## Finding the strain along [001] under uniaxial stress that gives Hg2Pt2O7 (Fd-3m) a target density

Question: at which strain along [001] under uniaxial stress does the density of Hg2Pt2O7 (Fd-3m) reach 10.913 g/cm³, within 0.006 g/cm³? Calculations with PBE in VASP answer it. Settings are limited to -1, 0, +1 and +2 %.

Starting at 0 % gives 10.877 g/cm³. Because stretching a crystal usually lowers its density, a value that is too low points to -1 % as the next setting. It gives 10.916 g/cm³. This meets the target of 10.913 g/cm³ within tolerance, and no further runs are needed.